Shear modulus target across crystals of space group Amm2 that contain tin

Which of 8 crystals of space group Amm2 that contain tin has a shear modulus of 42.34 GPa, within 1.00 GPa? Candidates are calculated one by one with PET-OMat-S in UPET. Volume per atom of the candidates, from earlier calculations:

| candidate | volume per atom (Å³) |
|---|---|
| TiMn5Sn2 | 14.56 |
| TaV2Mn3Sn2 | 15.56 |
| MnCdCu4Sn2S8 | 21.13 |
| La2AuPt3Sn4 | 23.82 |
| AuPd5Sn2 | 16.87 |
| Th3Co3Sn2Pb | 21.62 |
| Ni5AgSn2 | 13.87 |
| Si5Ge2Sn | 22.88 |

The choice follows a trend seen before in crystals of space group Amm2 that contain tin. A larger volume per atom there mostly means a lower shear modulus. Starting point TaV2Mn3Sn2, result 56.00 GPa. Result too high. Next candidate MnCdCu4Sn2S8, volume per atom 21.13 Å³, larger than before. Result 24.06 GPa. The last two points, joined by a straight line, reach the target at volume per atom ≈ 17.94 Å³. Next AuPd5Sn2 (16.87 Å³): 31.15 GPa. Search closed without a match. From the results so far and the selection rule, the wanted crystal should have a volume per atom between 15.56 Å³ and 16.87 Å³, but none of the untried candidates falls in that range. Closest result: 31.15 GPa for AuPd5Sn2.